# The strain along [001] under uniaxial stress at which Al2InSb3 (Cm) attains a prescribed band gap

Calculations with r2SCAN0, carried out in VASP, are used to find the strain along [001] under uniaxial stress at which Al2InSb3 (Cm) has a band gap of 2.15 eV, to within 0.02 eV. The crystal structures had previously been relaxed with r2SCAN. At settings other than 0, +1.5, +3 and +4.5 %, no runs could be done.

At 0 %, the first calculation yields 2.41 eV.

At the outermost setting the first result exceeds the target. The remaining candidates all lie on one side of it, so +3 % follows, with the result 2.16 eV. The deviation from the target is now within the tolerance, and the search is concluded.